This search looks for the pressure at which the lattice parameter b of Ba3Ti2PbO9 (Amm2) equals 17.175 Å within 0.030 Å. Each run is a PBE calculation in VASP. Runs are possible at 0, 4, 8 and 16 GPa, and at no settings outside this list.

The first run, at 0 GPa, gives 17.525 Å. At this point the result was too high. It is known that pressure usually shortens the lattice parameters, so the next run used 4 GPa and gave 17.316 Å. Drawing a straight line through the last two points, I expect the target at about 6.7 GPa. The run at 8 GPa, the nearest setting, gives 17.181 Å. With that, the target is met and no further runs are needed.

For reference, here are all the runs from this workflow in the order in which they were carried out.

```
pressure (GPa)   b (Å)
0               17.525
4               17.316
8               17.181
```